Target: a longitudinal speed of sound of 7.66 km/s, within 0.20 km/s, among 15 crystals of space group C2/m. Candidates are calculated sequentially with SevenNet-l3i5 in SevenNet. The table below gives the known mean atomic mass of every candidate.

| candidate | mean atomic mass (u) |
|---|---|
| TaNbC2 | 74.47 |
| Bi8TeSe3O8 | 108.22 |
| HfRuPb2O6 | 79.00 |
| ZrHfO4 | 55.62 |
| TaPb2BiS6 | 99.67 |
| Cd4PbS5 | 81.71 |
| TaPb2SbS6 | 90.95 |
| CaCdF4 | 38.08 |
| Nb8Ag2O21 | 41.77 |
| Co4Ir | 85.59 |
| Ca2Ge3O8 | 32.77 |
| TaPb2AsS6 | 86.26 |
| Ca2ZrTiO6 | 31.52 |
| Ti4Cr3N7 | 31.82 |
| Cr2Mo2C3 | 47.42 |

Among crystals of space group C2/m, a higher mean atomic mass has mostly gone with a lower longitudinal speed of sound in earlier results. The search uses this to decide which candidate to try.

The first candidate is ZrHfO4, with a calculated longitudinal speed of sound of 6.08 km/s. Too low. The next choice is Ca2ZrTiO6, whose mean atomic mass of 31.52 u is lower, and it yields 8.04 km/s. From the last two results, a linear estimate places the target at about 36.19 u in mean atomic mass. Among those left, CaCdF4 is nearest, with 38.08 u, and returns 5.33 km/s. Linear estimate for the mean atomic mass at the target: about 32.44 u. Nearest remaining candidate: Ca2Ge3O8, at 32.77 u, giving 6.75 km/s. The result lies below the target. We therefore move to a lower mean atomic mass and try Ti4Cr3N7 (31.82 u), which gives 7.72 km/s. As this falls within the tolerance, the search ends with this crystal after five runs.